Adjustment of thickness of a film with (100) faces to reach the required surface energy of VWN2 (Imm2)

For VWN2 (Imm2), the thickness of a film with (100) faces was sought at which the surface energy equalled 2.565 J/m² to within 0.004 J/m². All runs used PBE in VASP. The calculations could be set up at 4.2, 5.7, 7.1 and 8.5 Å and at no other settings.

The search started at 7.1 Å, which gave 2.557 J/m². The result fell short of the target, and a single run did not show which way to go. A second run at 4.2 Å gave 2.747 J/m². The runs at 4.2 Å and 7.1 Å fell on either side of the target. The intermediate setting 5.7 Å gave 2.567 J/m². The tolerance was met, and the search ended here.